Finding a crystal with a specified substitution energy among gallium-doped crystals

The search is for a crystal among 12 gallium-doped crystals whose substitution energy is 3.05 eV within 0.20 eV. Calculations with PBE in VASP 6.6.1 are done for one candidate at a time.

The following table lists the previously calculated distance to the site's neighbours of each candidate.

| candidate | crystal structure | defect | mean distance to neighbours (Å) |
|---|---|---|---|
| W2MoSi4Ge2 | Cm | Ga-doped, cell of 27 atoms | 2.69 |
| Zr10Al3Sb3 | P-62m | Ga-doped, cell of 32 atoms | 3.04 |
| Mg3Au | P6_3/mmc | Ga-doped, cell of 32 atoms | 2.98 |
| GeSn3O8 | Cmmm | Ga-doped, cell of 24 atoms | 2.02 |
| Ba2SnO4 | I4/mmm | Ga-doped, cell of 35 atoms | 2.06 |
| Si3Ge | R-3m | Ga-doped, cell of 32 atoms | 2.41 |
| Si3GeO8 | C2 | Ga-doped, cell of 24 atoms | 1.83 |
| Si9Ge | Cm | Ga-doped, cell of 30 atoms | 2.41 |
| Zr2SiSnO8 | I-4m2 | Ga-doped, cell of 48 atoms | 1.85 |
| GeSn2Te2S | P3m1 | Ga-doped, cell of 24 atoms | 2.99 |
| Si3N4 | I-43d | Ga-doped, cell of 28 atoms | 1.92 |
| ZnSiN2 | R3m | Ga-doped, −1.6% biaxial strain in the (0001) plane, cell of 28 atoms | 1.85 |

Earlier results for gallium-doped crystals indicate that those with a larger distance to the site's neighbours mostly have a lower substitution energy, and the choice was guided by this.

1. Ga-doped Ba2SnO4 was calculated first and gives 1.56 eV.
2. To bring the result up, Ga-doped Si3GeO8 was tried, having a smaller distance to the site's neighbours of 1.83 Å. It gives 5.69 eV.
3. Taking the last two results as a straight line, the target corresponds to a distance to the site's neighbours of roughly 1.98 Å. Ga-doped GeSn3O8 (2.02 Å) is the nearest remaining candidate, and 1.27 eV is obtained for it.
4. From a straight line through the two most recent results, a distance to the site's neighbours of about 1.94 Å is expected to meet the target. Ga-doped Si3N4, with 1.92 Å, is nearest among those left and yields 2.98 eV.

The search therefore stops here, since this is the crystal that was sought.